# Determination of the biaxial strain in the (100) plane yielding a specified volume per atom for Ga3InO6 (Cm)

A volume per atom of 11.50 Å³, within 0.03 Å³, was sought for Ga3InO6 (Cm) by varying the biaxial strain in the (100) plane. All runs were performed with PBEsol in VASP. Results can be obtained at -2.4, -1.6, -0.8 and 0 %, and at no other settings.

Initially, a value of 11.65 Å³ was obtained at 0 %. Because stretching a crystal usually gives it more volume, a value that is too high indicates on which side the next setting should lie. Accordingly, -0.8 % was tried, with a result of 11.49 Å³. With this, the target was reached to within the tolerance after two runs in total.